We look for a crystal with a minimum optical phonon frequency of 47.88 cm⁻¹, allowing 4.00 cm⁻¹, among 13 crystals that contain indium. One candidate at a time is calculated with PBE in Quantum ESPRESSO. For each candidate, the bulk modulus is already known from previous calculations:

```
candidate          bulk modulus (GPa)
AlInCu2S4 (P-3m1)               66.95
ScInN2 (Pmmn)                  177.55
AlInP2 (P-4m2)                  71.79
In3SbAsP (P3m1)                 46.81
AlGaInP3 (Imm2)                 72.12
GaIn2Sb2P (Imm2)                44.70
GaInN2 (P-4m2)                 146.40
GaIn2As2P (I-4m2)               53.32
YAl2InN4 (P-42m)               145.97
In2BAs2P (I-4m2)                67.76
In3SbP2 (P3m1)                  49.28
In3As2P (P3m1)                  51.97
Sc2InN3 (Immm)                 183.59
```

Earlier data on crystals that contain indium show a tendency that helps here. Those with a higher bulk modulus mostly also have a higher minimum optical phonon frequency, and the next candidate is chosen accordingly. The first calculation, for AlGaInP3, gives a minimum optical phonon frequency of 75.21 cm⁻¹. That is too high, so the next candidate has a lower bulk modulus: GaIn2Sb2P, with 44.70 GPa. It gives 37.74 cm⁻¹. A straight line through the last two results puts the target at a bulk modulus of about 52.12 GPa. Of the candidates left, In3As2P comes nearest (51.97 GPa), and it gives 39.50 cm⁻¹. Because this is too low, we try AlInCu2S4, which has a higher bulk modulus (66.95 GPa), and obtain 19.56 cm⁻¹. This is a step in the wrong direction. For AlInCu2S4 the bulk modulus did not predict the result well, which shows that other factors matter too. The search goes on. Since the result lies below the target, we turn to a crystal with a higher bulk modulus. This is AlInP2, at 71.79 GPa, and it gives 102.26 cm⁻¹. Because this is too high, we try In2BAs2P, which has a lower bulk modulus (67.76 GPa), and obtain 46.60 cm⁻¹. The search ends with this crystal, after six runs.